Searching films that contain arsenic for a wanted ionisation energy

We have 14 films that contain arsenic. We want one with an ionisation energy of 1.8 eV, give or take 0.1 eV. Each candidate is calculated in turn, using PBE in CP2K. We already know the band gap of every candidate from earlier calculations. Here they are.

| candidate | crystal structure | film | band gap (eV) |
|---|---|---|---|
| In5As2P3(100) | Imm2 | 6.4 Å | 0.66 |
| RbAsF6(11-20) | R-3 | 3.9 Å | 4.94 |
| AlGa4As5(010) | Cm | 4.1 Å | 1.66 |
| GaInAs2(11-20) | R3m | 6.2 Å | 0.50 |
| Mg2As2O7(110) | C2/m | 15.5 Å | 2.93 |
| Cd2As2O7(110) | C2/m | 11.1 Å | 1.75 |
| K2PdAs2(100) | Cmcm | 6.6 Å | 0.44 |
| GaInAsP(11-20) | R3m | 8.3 Å | 1.17 |
| InAs(110) | zinc blende | 6.5 Å | 0.54 |
| In2AsP(110) | – | 9 Å, P at the surface | 0.81 |
| In5As4P(11-20) | R3m | 8.7 Å | 0.86 |
| AlAs(110) | zinc blende | 12.2 Å | 1.06 |
| Al5As4P(11-20) | R3m | 4.0 Å | 2.04 |
| Al3AsP2(100) | – | 8 Å, As at the surface | 1.30 |

In earlier results for films that contain arsenic, band gap and ionisation energy mostly rise together. So we pick candidates by their band gap.

Candidate one is GaInAs2(11-20), with a result of 4.8 eV. Too high, so the next pick has a smaller band gap. That is K2PdAs2(100), at 0.44 eV, and it comes out at 1.8 eV. We have found the crystal we were looking for. The search is over.